## How the basal-plane Drude plasma energy of TaC (rock salt) responds to biaxial strain in the (001) plane

We seek the biaxial strain in the (001) plane for which the basal-plane Drude plasma energy of TaC (rock salt) equals 8.339 eV within 0.040 eV. The calculations are done with PBEsol using VASP. Only the settings -1.6, -0.8, +0.8 and +1.6 % were available for the runs.

The starting point is -0.8 %. It gives 8.430 eV.

The value exceeds the target. A second run at +1.6 % is needed to find the direction. It yields 8.114 eV.

The runs at -0.8 % and +1.6 % lie on opposite sides of the target. The next setting, +0.8 %, lies between them. It yields 8.221 eV.

No setting meets the target of 8.339 eV. The neighbouring settings -0.8 % and +0.8 % give results on either side of it, but neither lies within the tolerance. The closer of the two is -0.8 %, with 8.430 eV. A straight line between the two results reaches the target at about -0.10 %.